The question was which of these 11 single layers has an electron affinity of 1.042 eV, give or take 0.200 eV. I ran the candidates one by one with HSE06 in the unnamed plane-wave code. The structures were relaxed first, with rVV10. These calculations used them as they were. These are the band gaps from earlier calculations, one per candidate.

| candidate | band gap (eV) |
|---|---|
| GeSnSb4Se8 | 0.81 |
| PbBr2 | 3.75 |
| Sc2TeSe2 | 1.85 |
| BN | 5.66 |
| MnCl3 | 1.97 |
| TiGaCl6 | 2.16 |
| Sc2Ge2Se5 | 1.42 |
| SnO | 3.40 |
| GeSnBi4S8 | 1.19 |
| CoCl2 | 4.23 |
| MnFeH4O4 | 1.67 |

Among single layers, a larger band gap mostly goes with a smaller electron affinity. That guides the choice here.

First up was Sc2TeSe2. The result was 4.398 eV. The value was too high, so the next candidate needed a larger band gap. CoCl2 has 4.23 eV. Its result was 4.034 eV. That is too high, so I picked a crystal with a larger band gap: BN, at 5.66 eV. It gave 0.958 eV. This one fits, so I stopped here.